# Determination of the biaxial strain in its plane at which ScSbSe3 (single layer) attains a prescribed band gap

The aim is to identify the biaxial strain in its plane for which the band gap of ScSbSe3 (single layer) equals 1.66 eV to within 0.01 eV. This is addressed by calculations with VASP at the HSE06 level. The geometries were not relaxed in these calculations but had been optimized earlier with r2SCAN. The set of settings for which runs are possible is limited to -0.8, 0, +0.8 and +1.6 %.

The search is started at 0 %, which yields 1.62 eV.

A second run is required because the first value lies below the target and a single point does not indicate the direction. At +1.6 %, 1.55 eV is obtained.

Assuming a linear dependence between the last two points, the target would be reached at about -0.91 %. At -0.8 %, the nearest setting available, 1.66 eV is obtained.

The target value, 1.66 eV, is thus reached within the tolerance, and the search was stopped.

For reference, the full sequence of runs is provided in the table that follows.

| strain (%) | band gap (eV) |
|---|---|
| 0 | 1.62 |
| 1.6 | 1.55 |
| -0.8 | 1.66 |